Which of 12 crystals that contain tellurium reaches a maximum atomic spin moment of 3.55 μB, within 0.20 μB? Each candidate is calculated in turn with PBE+U in VASP.

Earlier calculations give the volume per atom of each candidate, as listed in the table below.

| candidate | structure | volume per atom (Å³) |
|---|---|---|
| BaEu2Zr2Te7 | Cccm | 36.73 |
| Li4Co3TeO8 | R-3m | 9.77 |
| V2NiTe2O10 | P-1 | 12.30 |
| Na4VTeO6 | P-1 | 12.33 |
| Cs2Fe2Te2O7 | P2_1/m | 23.20 |
| CsGd2Ag3Te5 | Cmcm | 32.44 |
| KVTeO4 | P6_3 | 18.97 |
| CoPb2TeO6 | P2_1/c | 13.33 |
| LaCrTeO6 | P-31c | 13.81 |
| Cr3Te2O10 | P-1 | 11.80 |
| MnPb2TeO6 | I4/mmm | 13.73 |
| EuAl2Te4 | P4/nbm | 33.58 |

Earlier results for crystals that contain tellurium show that those with a larger volume per atom mostly have a larger maximum atomic spin moment. The choice of candidate follows this rule.

1. For Li4Co3TeO8, the first candidate, the maximum atomic spin moment comes out as 2.70 μB.
2. This result is too low, so a crystal with a larger volume per atom is taken next: LaCrTeO6, with a volume per atom of 13.81 Å³. It gives 2.92 μB.
3. Drawn through the last two results, a straight line meets the target at a volume per atom of about 25.38 Å³. Nearest among those left is Cs2Fe2Te2O7, at 23.20 Å³. It yields 3.67 μB.

This crystal matches the target, and the search ends here.